Find the biaxial strain in the (010) plane for which the band gap of SiCO4 (P2_1) equals 7.23 eV, within 0.01 eV. The calculations use r2SCAN and run in VASP. Only the following settings can be computed: 0, +0.8, +1.6 and +2.4 %.

The first setting is 0 %. The value there is 7.29 eV. Since the first run sits at the end of the range and gives a value that is too high, only one direction is open. We try +0.8 %. This gives 7.23 eV. This meets the target of 7.23 eV within the tolerance. The search took two runs.